Selecting a crystal by volume per atom among crystals that contain bismuth

Task: among 13 crystals that contain bismuth, find one with a volume per atom of 13.3 Å³ (tolerance 0.8 Å³). Method: PBEsol, in VASP 6.6.1, one candidate per run.

The mean atomic mass of each candidate is already known:

| candidate | structure | mean atomic mass (u) |
|---|---|---|
| TaBi2SbO8 | P2/c | 70.7 |
| Pb5Bi | R32 | 207.5 |
| NaBiTe2 | R3m | 121.8 |
| Bi5As3Te6 | Pm | 145.4 |
| GaBiSO6 | P312 | 45.2 |
| In2BiP | P3m1 | 117.4 |
| Li6BiSbO8 | P2 | 31.3 |
| Ca2ZrMnBi4 | P-4m2 | 132.8 |
| AgBiS2 | R3m | 95.2 |
| Li2BiSbO6 | P4/m | 44.1 |
| Ge4BiSb3Se10 | Pm | 91.9 |
| In2Bi3Sb | P-6m2 | 163.1 |
| Y2CoAgBi2 | R3m | 127.1 |

Among crystals that contain bismuth, a higher mean atomic mass has mostly gone with a larger volume per atom in earlier results. The choice of candidate follows this trend.

First, AgBiS2. Result: 26.1 Å³.

Since the last result is too high, the next candidate has a lower mean atomic mass: Li6BiSbO8, at 31.3 u, giving 9.9 Å³.

The linear estimate for the mean atomic mass is about 44.7 u, and of the remaining candidates GaBiSO6 comes nearest, with 45.2 u. It gives 11.3 Å³.

Linear estimate from the last two results: mean atomic mass about 65.1 u. Closest remaining candidate: TaBi2SbO8, at 70.7 u. Result: 15.7 Å³.

After four runs, the search ends without a match. The results and the search rule place the required mean atomic mass between 45.2 u and 70.7 u, and none of the untried candidates falls in that range. The nearest value obtained is GaBiSO6's, 11.3 Å³.